# The density of NaLi3Ta2Nb2O12 (Cm) as a function of biaxial strain in the (001) plane

In this example, runs with CHGNet 0.3.0+D3(BJ) in the chgnet package are made at different settings of biaxial strain in the (001) plane until the density of NaLi3Ta2Nb2O12 (Cm) lies within 0.010 g/cm³ of 4.229 g/cm³. Calculations are available only at the following settings: -1.5, 0, +1.5 and +3 %.

A first calculation at 0 % gives 4.385 g/cm³.

Result so far: too high. Physical basis for the next step: stretching a crystal usually lowers its density. Next setting: +3 %, giving 4.222 g/cm³.

The target is reached within the tolerance after two runs, and the search ends here.

By interpolation, 4.229 g/cm³ itself corresponds to about +2.87 %.